# A target lattice parameter b for FePdAs2Se2 (P2_1): search over the pressure

The task is set for FePdAs2Se2 (P2_1). At which pressure does its lattice parameter b come to 5.762 Å, within 0.006 Å? Calculations with PET-OMAD-S in UPET are used to answer this. The runs are limited to 0, 2.5, 5, 7.5 and 10 GPa.

The starting point is 0 GPa. There, 5.847 Å is found.

The present value is too high. The side to search is set by a known relation: pressure usually shortens the lattice parameters. Accordingly 2.5 GPa is used. It yields 5.810 Å.

By a linear estimate, about 5.7 GPa is needed. This is rounded to 5 GPa. There, 5.776 Å is obtained.

The target is approached but not reached. A run further on, at 7.5 GPa, gives 5.744 Å.

No setting meets the tolerance. The target of 5.762 Å lies between the results of 5 GPa and 7.5 GPa, which are neighbours among the available settings. Neither result is close enough. The nearest is obtained with 5 GPa, at 5.776 Å. A straight line between the two results reaches the target at about 6.1 GPa.